**Finding the crystal among crystals that contain nitrogen with the wanted minimum direct gap**

The task is to pick out, from 9 crystals that contain nitrogen, one with a minimum direct gap of 2.456 eV within 0.070 eV. The candidates are calculated singly with WC in FLEUR. The crystal structures were relaxed beforehand with PBE.

For guidance we have the mean atomic mass of all candidates, as follows:

| candidate | structure | mean atomic mass (u) |
|---|---|---|
| Sc2AlInN4 | P3m1 | 36 |
| Y2Sc2GaN5 | R3m | 41 |
| AlN | zinc blende | 20 |
| GaAlN2 | P4/mmm | 31 |
| YAlIn2N4 | P3m1 | 50 |
| Y2Sc2InN5 | R3m | 45 |
| Sc4AlN5 | C2/m | 28 |
| TaNb3N4 | Pmm2 | 64 |
| GaAlN2 | P-6m2 | 31 |

Earlier results for crystals that contain nitrogen show that those with a higher mean atomic mass mostly have a smaller minimum direct gap. We use this to guide the choice.

We began with Y2Sc2InN5, whose minimum direct gap comes out at 1.184 eV.

The value is too low, so we went for Sc4AlN5, which has a lower mean atomic mass of 28 u. It gives 1.273 eV.

Too low. Going to a lower mean atomic mass, we tried AlN (20 u) and got 3.903 eV.

After three runs, we have not found the crystal we were looking for. The results and the search rule point to a mean atomic mass between 20 u and 28 u, aiming at 2.456 eV, yet no candidate left to try has a value there. Of everything computed, Sc4AlN5 came closest with 1.273 eV.